This search uses r2SCAN in VASP to find the biaxial strain in the (111) plane at which SiSn (zinc blende) reaches a volume per atom of 27.5 Å³ within 0.1 Å³. Runs were not possible at arbitrary settings. We could use -0.75, 0, +0.75 and +1.5 % and no others.

The first run, at 0 %, gives 27.2 Å³. The result so far is too low. Since stretching a crystal usually gives it more volume, the next setting should lie on the side that corrects this, so we ran +0.75 %, which gave 27.5 Å³. This result meets the target within the tolerance, so we stopped the search at this point.